At which biaxial strain in the (001) plane does the volume per atom of Na2FeO4 (Cmcm) reach 13.838 Å³, within 0.030 Å³? We answer this with calculations using PBE in the unnamed code. Settings in between cannot be run. The allowed settings are -2.4, -1.6, -0.8 and 0 %.

The first run is at 0 %. It gives 14.211 Å³.

So far the result is too high. Since stretching a crystal usually gives it more volume, we move to -0.8 %. The result is 14.063 Å³.

The direction was right, but the step was too small. The next run is at -1.6 %. The result is 13.920 Å³.

A straight line through the last two runs reaches the target at about -2.06 %. The nearest available setting is -2.4 %. It gives 13.777 Å³.

The target, 13.838 Å³, falls between the results for -2.4 % and -1.6 %. No setting lies between these two. Neither result is close enough. The best available is -2.4 %, which gives 13.777 Å³. Linear interpolation puts the target at about -2.06 %.